We want to find the pressure at which SiGe5N8 (Pm) has a lattice parameter a of 7.97 Å, give or take 0.02 Å. To find it, we run PBE calculations in CP2K 2026.2. The available settings are limited to 0, 5, 10 and 20 GPa.

Our first try is at 0 GPa, which gives 8.06 Å. Our current value is too high, and pressure usually shortens the lattice parameters. The search therefore moves to 5 GPa, which gives 7.98 Å. The result falls within the tolerance, so the search is finished after two runs.